# Search over thickness of a film with (110) faces for the band gap of SrCaPCl (P4/mmm)

Looking for the thickness of a film with (110) faces that gives SrCaPCl (P4/mmm) a band gap of 0.972 eV (within 0.030 eV). Using revPBE+D3(BJ) in CP2K. Geometry came from an earlier relaxation with r2SCAN, not with the method used here. We can compute at 6.1, 9.1, 12.1 and 15.2 Å and at no other settings.

First calculation at 12.1 Å gives 1.069 eV.

Over the target. A second setting is needed, 9.1 Å. Result is 1.179 eV.

Direction was wrong. Other side, 15.2 Å, gives 0.959 eV.

The result is within the tolerance. The search is finished after three runs.

The runs above, listed in order:

```
thickness (Å)  band gap (eV)
12.1                   1.069
9.1                    1.179
15.2                   0.959
```